### Biaxial strain in its plane as a handle on the minimum direct gap of WMoSe2S2 (single layer)

In this exercise, the biaxial strain in its plane is varied until the minimum direct gap of WMoSe2S2 (single layer) lies within 0.020 eV of 1.289 eV. The minimum direct gap is calculated with PBE in GPAW 26.7.0. Runs can only be set up at the following settings: 0, +0.8, +1.6 and +3.2 %.

At +0.8 %, the first run gives 1.525 eV. With the result above the target and only one run done, the direction is unclear. A run at +3.2 % gives 1.289 eV. Since this is within the tolerance, no further runs are needed. In total the search took two runs.